The question addressed is which of 12 crystals with the zinc-blende structure has a lattice parameter a of 5.565 Å, within 0.080 Å. The lattice parameter a is calculated one candidate at a time with PBEsol in GPAW 26.7.0. The mean atomic mass of each candidate is already known and is listed below.

```
candidate,mean atomic mass (u)
SnSb,120
SrO,52
RhTe,115
InBi,162
NbC,52
InN,64
ScTe,86
PdSi,67
WC,98
NbN,53
AlSb,74
InSb,118
```

For crystals with the zinc-blende structure, it is known from earlier results that a higher mean atomic mass mostly goes with a larger lattice parameter a. Candidates are chosen with this in mind. A first calculation was made for ScTe, giving 6.445 Å. Since the result was too high, SrO was chosen next for its lower mean atomic mass of 52 u. A value of 5.556 Å was obtained. With this result, the crystal sought is identified, and the search is stopped.